# Finding the pressure that gives CuO (P4_2/mmc) the wanted lattice parameter a

This entry searches for the pressure at which the lattice parameter a of CuO (P4_2/mmc) is 2.93 Å, allowing 0.01 Å. RPBE calculations in SIESTA supply the values. The setup allows runs at 0, 2, 4, 6 and 8 GPa, with no settings in between or beyond these.

Starting at 8 GPa, the calculation gives 2.91 Å. The value so far is too low. Since pressure usually shortens the lattice parameters, the next run moves to 6 GPa, which gives 2.93 Å. This meets the target of 2.93 Å within the tolerance, which ends the search.